# Finding the strain along [001] under uniaxial stress at which Al4GaAs5 (Imm2) reaches a target volume per atom

We seek the strain along [001] under uniaxial stress at which the volume per atom of Al4GaAs5 (Imm2) reaches 22.557 Å³ within 0.006 Å³, using calculations with PET-MAD-S 1.6+D3(BJ) in UPET 0.3.1. Calculations are available only at -0.5, 0, +0.5 and +1 %.

A first run at -0.5 % gives 22.520 Å³.

The current value is too low, and stretching a crystal usually gives it more volume. Accordingly, 0 % is tried next and yields 22.558 Å³.

The target of 22.557 Å³ is thus met within tolerance, after two runs.